A hunt through crystals that contain niobium for a target elastic constant C11

Which of 10 crystals that contain niobium has an elastic constant C11 of 229 GPa, within 10 GPa? To find out, we calculate the elastic constant C11 with PET-OMat-S in UPET, one candidate at a time.

From previous calculations, the candidates have these values of formation energy:

```
candidate            formation energy (eV/atom)
ZrNb4C2N3 (P-6m2)                       -0.7482
NbWSi3Ge (P4mm)                         -0.3116
TaNbC2 (R-3m)                           -0.5826
Zr3Nb3SnSb (R3)                         -0.2665
Cs3NbAl2Si3 (P-62m)                      0.2694
HfNb3N4 (R-3m)                          -1.1483
NbAu7 (Im-3m)                            0.1340
Nb5WSi4 (P4/mmm)                        -0.2188
Ti3TaNb4Ru8 (P4mm)                      -0.4087
NbCr2WN2 (P4mm)                         -0.4319
```

Earlier results for crystals that contain niobium offer a useful guide: those with a higher formation energy mostly have a lower elastic constant C11. Ti3TaNb4Ru8 goes first, and its elastic constant C11 comes out at 338 GPa. That is too high, so the next pick has a higher formation energy: Nb5WSi4, at -0.2188 eV/atom. It gives 227 GPa. With this result, the search is over: this is the crystal we wanted, found after two runs.